Among 10 crystals that contain nickel, we seek one with a density of 6.000 g/cm³ within 0.200 g/cm³. The calculations use SevenNet-l3i5 as implemented in SevenNet 0.13.0, one candidate at a time. The table below lists the known mean atomic mass of each candidate.

```json
[
  {"candidate": "CoNiCu", "structure": "I4mm", "mean atomic mass (u)": 60.4},
  {"candidate": "Mn3Zn4Ni", "structure": "Cmmm", "mean atomic mass (u)": 60.6},
  {"candidate": "Ga2Ni3Sn2", "structure": "Cm", "mean atomic mass (u)": 79.0},
  {"candidate": "NiRuSi2", "structure": "P4/mmm", "mean atomic mass (u)": 54.0},
  {"candidate": "YAl2Ni", "structure": "Cmcm", "mean atomic mass (u)": 50.4},
  {"candidate": "Ti2FeNiO6", "structure": "R3", "mean atomic mass (u)": 30.6},
  {"candidate": "BeNi", "structure": "CsCl type", "mean atomic mass (u)": 33.9},
  {"candidate": "Ni2AgSn", "structure": "Heusler", "mean atomic mass (u)": 86.0},
  {"candidate": "Ni6Ir2Si7Ge", "structure": "Pm", "mean atomic mass (u)": 62.9},
  {"candidate": "NiCuSn2", "structure": "Pmma", "mean atomic mass (u)": 89.9}
]
```

In earlier results for crystals that contain nickel, a higher mean atomic mass usually accompanies a higher density. Candidates are chosen with this in mind.

The first candidate is CoNiCu. Its density comes out as 9.005 g/cm³.

The value lies above the target, so we move to a lower mean atomic mass. BeNi has 33.9 u and gives 6.362 g/cm³.

The result is too high. We therefore pick a crystal with a lower mean atomic mass: Ti2FeNiO6, at 30.6 u. It gives 4.789 g/cm³.

The search ends without a match. The results so far and the search rule place the wanted crystal at a mean atomic mass between 30.6 u and 33.9 u. No untried candidate has a mean atomic mass in that range. The closest result was that of BeNi, at 6.362 g/cm³.